**Finding a target mean nearest-neighbour distance among crystals that contain manganese**

This search goes through 15 crystals that contain manganese until one reaches a mean nearest-neighbour distance of 2.4548 Å within 0.0300 Å. Calculations use r2SCAN in VASP 6.6.1, one candidate at a time. The mean atomic mass of each candidate is already known:

| candidate | mean atomic mass (u) |
|---|---|
| MnPd (CsCl type) | 80.68 |
| MnNi6Sn (P4/mmm) | 65.73 |
| Mn4Pt5 (I4/mmm) | 132.79 |
| MnCdTe2 (P-3m1) | 105.64 |
| MnCoGe (P6_3/mmc) | 62.17 |
| HfVMnOs (F-43m) | 118.65 |
| MnSnO3 (R-3) | 44.33 |
| Li7Mn4IrO12 (C2) | 27.19 |
| MnPtSb (P4_2/mmc) | 123.93 |
| Mn3WO6 (R-3) | 44.46 |
| Ba2MnCoO6 (P-3m1) | 48.45 |
| Mn3Al2Re (Amm2) | 67.50 |
| MnCo2 (CdI2 type) | 57.60 |
| Mn3PtN (P-4m2) | 74.78 |
| Mn4AsC2Cl (P-6m2) | 44.27 |

The choice of candidate follows a trend seen in earlier results for crystals that contain manganese: a higher mean atomic mass mostly comes with a larger mean nearest-neighbour distance.

We start with MnCdTe2. Its mean nearest-neighbour distance comes out as 2.9671 Å. The result is above the target. We move to a lower mean atomic mass and try MnCo2 (57.60 u), which gives 2.4084 Å. The last two results, on a straight line, reach the target at a mean atomic mass of about 61.59 u. We take MnCoGe (62.17 u), the nearest remaining, and get 2.4541 Å. This is the crystal the search was looking for.